Using Quantum ESPRESSO 7.5 with PBEsol, we search for the biaxial strain in the (010) plane at which NaLiB2F8 (Amm2) reaches a minimum direct gap of 8.321 eV, within 0.008 eV. Calculations are available only at the following settings: -1, -0.5, 0, +0.5 and +1 %.

The first run, at 0 %, gives 8.359 eV. The value is too high. Since one run cannot tell us in which direction to move, we try a second setting, -1 %, and obtain 8.443 eV. A linear estimate from the last two runs puts the target at about +0.45 %. The nearest setting we can use is +0.5 %, and it gives 8.324 eV. This is within the tolerance of the target, so the search ends here.